At which biaxial strain in the (001) plane does the strain normal to the plane of WSnO5 (Pm) reach -0.25 %, within 0.04 %? I answered this with PBEsol calculations in VASP 6.6.1. The only settings available for runs are -1.5, -0.75, +0.75 and +1.5 %.

I started at -0.75 %, which gives 0.19 %. The result so far is too high. Since a crystal that is stretched in a plane usually gets thinner across it, I moved to +0.75 %, which gives -0.12 %. Drawing a straight line through the last two results puts the target near +1.38 %. So next is +1.5 %, giving -0.26 %. That is within the tolerance, so the search ends here.